To find an effective electron mass of 0.33 mₑ, within 0.02 mₑ, among 11 crystals with the cubic perovskite structure, we evaluate the candidates one at a time with optB88-vdW in CP2K.

Earlier calculations supply the minimum direct gap for all candidates, and the table below lists them.

```
candidate  minimum direct gap (eV)
CsCdCl3                       2.06
CsHgF3                        2.57
SrZrO3                        3.66
CsGeCl3                       1.09
BaZrO3                        3.40
CsSnCl3                       1.00
SrHfO3                        4.28
SrSnO3                        1.49
BaTiO3                        1.86
SrTiO3                        2.18
CsPbCl3                       2.14
```

The search draws on a trend among crystals with the cubic perovskite structure: in earlier results, those with a larger minimum direct gap mostly show a larger effective electron mass.

First in line is CsGeCl3, with a calculated effective electron mass of 0.19 mₑ. The value lies below the target, and CsCdCl3, with a larger minimum direct gap of 2.06 eV, comes next. The calculation yields 0.24 mₑ. From the last two results, a linear estimate places the target at a minimum direct gap of about 3.81 eV. We choose SrZrO3, whose minimum direct gap of 3.66 eV is nearest, and obtain 0.50 mₑ. A linear estimate calls for a minimum direct gap of about 2.61 eV. The nearest candidate still untried is CsHgF3, at 2.57 eV, and its result is 0.33 mₑ. With this result, the search has found the crystal it looks for.